Screening crystals of space group R-3c for a chosen band gap

Our task is to find, among 9 crystals of space group R-3c, a crystal with a band gap of 5.218 eV, within 0.200 eV. Each candidate is calculated in turn with PW91, using GPAW. The geometries entering these calculations come from a prior relaxation with PBEsol. To steer the search we use the mean atomic mass, which is already known for every candidate, as shown in the table below.

| candidate | mean atomic mass (u) |
|---|---|
| LiBiO3 | 52.8 |
| InF3 | 43.0 |
| AlInO3 | 38.0 |
| Ti2O3 | 28.7 |
| LiAsO3 | 26.0 |
| Zn3AgSbO6 | 47.4 |
| AlF3 | 21.0 |
| ScF3 | 25.5 |
| GaF3 | 31.7 |

Earlier results for crystals of space group R-3c show that those with a higher mean atomic mass mostly have a smaller band gap, and this guides our choice among the candidates. Our first choice is ScF3, for which we obtain 6.063 eV. This is too high, so a crystal with a higher mean atomic mass is chosen next: Ti2O3, with a mean atomic mass of 28.7 u. It gives 0.000 eV. A straight line through the last two results puts the target at a mean atomic mass of about 25.9 u. Of the crystals left, LiAsO3 comes nearest, with 26.0 u, and it gives 2.537 eV. So the search comes to an end without finding the crystal. If the guiding rule holds, its mean atomic mass ought to lie between 25.5 u and 26.0 u, and the results gathered so far agree with that, but no candidate we have not yet tried has a mean atomic mass in this range. The closest value we obtained was 6.063 eV, for ScF3.